# Biaxial strain in the (0001) plane as a control on the density of GaInSbN (P3m1)

The question here concerns GaInSbN (P3m1): for what biaxial strain in the (0001) plane is its density equal to 6.50 g/cm³, within 0.01 g/cm³? I address it with LDA, as implemented in CP2K. The available data are limited to the settings -3, -2, -1 and 0 %.

I started the search at 0 %, where the value comes out as 6.34 g/cm³. It is known that stretching a crystal usually lowers its density. With the current value too low, this points me towards -1 %, where the result is 6.42 g/cm³. A linear estimate from the last two results places the target near -2.0 %. I therefore ran at -2 %, the closest setting available, which gives 6.50 g/cm³. This meets the target of 6.50 g/cm³ within the tolerance, which concludes the search.

For reference, I collect every run from this section in the following table, in the order in which they were carried out.

| strain (%) | density (g/cm³) |
|---|---|
| 0 | 6.34 |
| -1 | 6.42 |
| -2 | 6.50 |